**Search over biaxial strain in the (0001) plane for a given density of Si9Ge5 (R3m)**

The question addressed here is at which biaxial strain in the (0001) plane the density of Si9Ge5 (R3m) comes to 3.67 g/cm³, allowing a deviation of 0.01 g/cm³. Calculations with PBEsol, run in Quantum ESPRESSO, are used to answer it. Runs can be carried out at -4.5, -3, -1.5 and 0 % and at no other settings.

At −1.5 %, the starting point, the calculation yields 3.58 g/cm³.

The value so far was too low, and since stretching a crystal usually lowers its density, the search moved to −3 %, which gave 3.67 g/cm³. That result lies close enough to the target of 3.67 g/cm³, and no further runs were needed.